### Search for the biaxial strain in the (001) plane at which Cu (fcc) reaches a set electron mean free path at 300 K

I want to find the biaxial strain in the (001) plane at which Cu (fcc) has an electron mean free path at 300 K of 41.13 nm, within 0.04 nm. For this, I run PBEsol calculations in the unnamed plane-wave code. My calculations are restricted to the settings -2.4, -1.6, -0.8 and 0 %, so I cannot evaluate any value in between.

I start at 0 %. The result is 40.34 nm. I began at the extreme setting of the range. That result fell short of the target, which leaves only the settings on one side. With −0.8 % I get 40.66 nm. A straight line through the last two runs reaches the target at about −1.98 %. The nearest available setting is −1.6 %, which gives 41.01 nm. The value moved toward the target without reaching it, so I continue to −2.4 %. It gives 41.15 nm. That meets the target of 41.13 nm within the tolerance, and the search ends after four runs. Interpolating between the runs, I would expect exactly 41.13 nm at about −2.286 %.